## Screening of crystals that contain oxygen for a target maximum atomic spin moment

Calculations with optB88-vdW in SIESTA are made, candidate by candidate, to find which of 14 crystals that contain oxygen reaches a maximum atomic spin moment of 2.4 μB within 0.1 μB. The geometries used here were obtained from an earlier relaxation with PBEsol.

Values of density of states near the Fermi level from earlier calculations are available for all candidates. They are given below.

| candidate | structure | DOS within 0.2 eV of the Fermi level (states/eV per atom) |
|---|---|---|
| La2MnSiO6 | P4/mmm | 0.22 |
| Ba2CoHgO4 | P4/mmm | 0.36 |
| La2NiSiO6 | P4/mmm | 0.16 |
| MnNiPd2O4 | P2/m | 0.46 |
| TiRuO4 | Cmmm | 0.59 |
| SrRu2PbO6 | I-42m | 0.59 |
| TiCrO4 | Cmmm | 0.27 |
| SrLaFe2O6 | P4/mmm | 0.31 |
| TiTaO4 | Cmmm | 0.52 |
| VRuBi2O6 | P4/mmm | 0.61 |
| TiVO4 | Cmmm | 0.47 |
| NaLaRu2O6 | P4/mmm | 0.69 |
| NbRuO4 | Cmmm | 0.66 |
| CoNiPd2O4 | P2/m | 0.53 |

Among crystals that contain oxygen, a higher density of states near the Fermi level has mostly gone with a smaller maximum atomic spin moment in earlier results. The choice of candidate is guided by this.

The maximum atomic spin moment of VRuBi2O6, taken first, comes out as 1.0 μB.

With the result too low, Ba2CoHgO4 is calculated next, as its density of states near the Fermi level of 0.36 states/eV per atom is lower. The value obtained is 1.5 μB.

As the last value lies below the target, La2MnSiO6, with a lower density of states near the Fermi level of 0.22 states/eV per atom, follows. It yields 2.9 μB.

By linear estimate, the target corresponds to a density of states near the Fermi level of about 0.27 states/eV per atom. The next candidate is therefore TiCrO4, whose density of states near the Fermi level is 0.27 states/eV per atom. It gives 2.0 μB.

From the results so far and the rule guiding the search, a density of states near the Fermi level between 0.22 states/eV per atom and 0.27 states/eV per atom is indicated for the wanted crystal. No untried candidate falls in this range, and the search is ended after four runs. The closest result was obtained for TiCrO4, with 2.0 μB.